At which biaxial strain in the (001) plane does the exciton binding energy of HfSiO4 (I4_1/amd) reach 1.000 eV, within 0.009 eV? HSE06+BSE calculations in VASP answer this. Geometries come from an earlier relaxation with r2SCAN. Calculations are limited to the settings -3, -1.5, 0, +1.5 and +3 %.

A first calculation at 0 % yields 1.020 eV.

The value is too high, and with only one run the direction is open, so a second run is made at −1.5 %. Result: 0.994 eV.

That meets the target 1.000 eV within the tolerance. Search complete after two runs.